### Which biaxial strain in the (001) plane gives the wanted mean nearest-neighbour distance for MoP2 (C2/m)

The question was which biaxial strain in the (001) plane brings the mean nearest-neighbour distance of MoP2 (C2/m) to 2.44 Å, give or take 0.01 Å. I answered it with PBE runs in SIESTA 5.4.2. We can only run it at -1.5, 0, +1.5 and +3 %.

The starting point was −1.5 %, which gave 2.39 Å. The value is too low. From physics, stretching a crystal usually moves its atoms apart. So the next run uses +1.5 %. The result is 2.42 Å. Drawing a straight line through the last two points gives about +3.5 %. The closest I could run was +3 %, which gave 2.44 Å. This lies within the tolerance of the target. The search took three runs.